**Strain normal to the plane of C (diamond) as a function of biaxial strain in the (001) plane**

The task is to find the biaxial strain in the (001) plane at which the strain normal to the plane of C (diamond) reaches -0.230 %, within 0.050 %. PBE+D3(BJ) calculations in Quantum ESPRESSO provide the answer. We can run calculations only at -2, -1, +1 and +2 %.

The search begins at -1 %, which gives 0.242 %. The current result is too high, and a crystal that is stretched in a plane usually gets thinner across it. The search therefore tries +1 % next and obtains -0.238 %. This is close enough to -0.230 % to meet the tolerance, so no further runs follow.